### Dependence of the maximum zone-centre vibration frequency of PtSi2 (fluorite) on share of Si replaced by Ge

A series of PBEsol calculations with the unnamed code was used to identify the share of Si replaced by Ge at which the maximum zone-centre vibration frequency of PtSi2 (fluorite) comes to 223.8 cm⁻¹, within 10.0 cm⁻¹. Calculations are available only at the following settings: 0, 37.5, 62.5 and 100 %.

The first run, at 37.5 %, gives 358.9 cm⁻¹. This lies above the target. A second run at 62.5 %, needed to determine the direction of change, yields 307.7 cm⁻¹. The previous change moved the value toward the target without reaching it. Proceeding further, to 100 %, yields 219.5 cm⁻¹. The result is within the tolerance, so no further runs were required.